Here 12 crystals of four elements are searched for a maximum zone-centre phonon frequency without LO shift of 598 cm⁻¹, within 20 cm⁻¹. LDA runs in the unnamed code take them one after another.

Below, the bulk modulus of each candidate, taken from earlier calculations.

```
candidate   structure  bulk modulus (GPa)
ScInCdO4          R3m                 160
BaLaTi2O6       Fm-3m                 207
Ti2Pt2SiGe      P-4m2                 183
SrBiClO2         Cmcm                  53
SiGe2SnO8        Cmm2                 253
La2MnFeO6       Fm-3m                 176
Mg2HgSeS2          Cm                  59
MgSc4Al2Cd       R-3m                  79
Ca2HfSnO6        C2/m                 181
LaLuAl2O6      P4/mmm                 228
ScAlGa2O6          Cm                 174
Y2ScInN4         R-3m                 194
```

For crystals of four elements, a higher bulk modulus has mostly come with a higher maximum zone-centre phonon frequency without LO shift in earlier results, and the choice uses this.

Starting with BaLaTi2O6 gives 767 cm⁻¹. Too high. A crystal with a lower bulk modulus comes next: ScInCdO4, at 160 GPa. It gives 596 cm⁻¹. With this result, the crystal sought is identified.